### Tuning the change in volume per atom of Pb5Te2SeS2 (I4mm) by pressure

To establish the pressure that gives Pb5Te2SeS2 (I4mm) a change in volume per atom of −1.36 %, within 0.20 %, a series of r2SCAN calculations is run in VASP 6.6.1. Calculations are available only at 0.5, 1, 1.5 and 2 GPa.

The search begins at 2 GPa, where the result is −4.74 %.

A value that is too low at the very edge of the range leaves only one direction open. Accordingly, 1.5 GPa is tried next, with a result of −3.70 %.

A linear estimate from the last two runs places the target at about 0.38 GPa. The run is made at 0.5 GPa, the nearest available setting, and gives −1.32 %.

This satisfies the tolerance. The search therefore ends, having required three runs in total.